Candidate selection for a required minimum direct gap among crystals that contain sulfur

This memo sets out a search among 11 crystals that contain sulfur for a minimum direct gap of 2.589 eV within 0.060 eV, calculating one candidate at a time with PBE in GPAW. Structural relaxation was carried out separately, with PBEsol, prior to these calculations. The candidates and their known mean atomic masses are listed below.

| candidate | structure | mean atomic mass (u) |
|---|---|---|
| ScAlGa2S6 | R3 | 40.4 |
| FeSbS | P2_1/c | 69.9 |
| ZnHgS2 | P2 | 82.5 |
| ZnPbS2 | P-4m2 | 84.2 |
| NaBiSeS | R3m | 85.8 |
| Mg3CdHgSe4S | Pm | 73.4 |
| MgCdS2 | P4/mmm | 50.2 |
| ZnS | wurtzite | 48.7 |
| Na3AgS2 | Ibam | 40.2 |
| Zn5Cd3S8 | P3m1 | 57.5 |
| InS | Pnnm | 73.4 |

In crystals that contain sulfur, earlier calculations show the minimum direct gap tending to be smaller when the mean atomic mass is higher. Candidates are chosen with this in mind. We began with InS, which gives 1.562 eV. The value falls short of the target. We therefore moved to Na3AgS2, whose mean atomic mass is lower at 40.2 u, and obtained 2.619 eV. The result lies within tolerance of the target of 2.589 eV, so the search closes with this crystal.